Search among 10 films that contain oxygen for an electron affinity of 3.624 eV, within 0.070 eV. Method: PBE in GPAW 26.7.0, one candidate per run.

Previously calculated band gaps of the candidates are as follows.

| candidate | crystal structure | film | band gap (eV) |
|---|---|---|---|
| La2MgTiO6(010) | P2_1/c | 11.3 Å | 2.95 |
| SnO2(100) | – | 7 Å, O at the surface | 1.58 |
| TiSnPb2O6(100) | I4/m | 11.4 Å | 2.00 |
| HfCdO3(001) | C2/m | 21.2 Å | 2.50 |
| ZnO(10-10) | – | 11 Å, Zn at the surface | 0.90 |
| ScInO3(0001) | R-3 | 14.5 Å | 2.79 |
| HfSiO4(110) | F-43m | 5.8 Å | 0.82 |
| HfSnO4(001) | P2/c | 7.9 Å | 2.15 |
| Ba2TaBiO6(010) | C2/m | 9.1 Å | 0.96 |
| NbNO(110) | I4_1md | 5.6 Å | 1.89 |

Guide for the choice: in earlier results on films that contain oxygen, those with a larger band gap mostly had a smaller electron affinity.

The first candidate is TiSnPb2O6(100), with an electron affinity of 3.887 eV. Too high. Next is HfSnO4(001), with the larger band gap of 2.15 eV, giving 3.799 eV. From a straight line through the last two points, the target corresponds to a band gap of about 2.45 eV. HfCdO3(001), at 2.50 eV, comes nearest among those left and yields 3.637 eV. With a target of 3.624 eV, this crystal meets the criterion, and no further crystals are needed.